### LaGa2BiO6 (P4/mmm) with the pressure varied to match a required minimum direct gap

Task: find the pressure that gave LaGa2BiO6 (P4/mmm) a minimum direct gap of 2.814 eV, to within 0.010 eV. The calculations were done with PBE in Quantum ESPRESSO. Only 0, 2.5, 5 and 10 GPa were open to calculation, so the answer had to be chosen from among these values.

Starting at 0 GPa, we found 2.742 eV. With the first run at the end of the available range and its result too low, every remaining candidate lay on one side. We took 5 GPa next and obtained 2.878 eV. The linear estimate from the last two runs was about 2.6 GPa. The closest setting available was 2.5 GPa, and it gave 2.810 eV. The value was within the tolerance of the target, which ended the search.

The table below lists every run described above, in the order in which it was carried out.

| pressure (GPa) | minimum direct gap (eV) |
|---|---|
| 0 | 2.742 |
| 5 | 2.878 |
| 2.5 | 2.810 |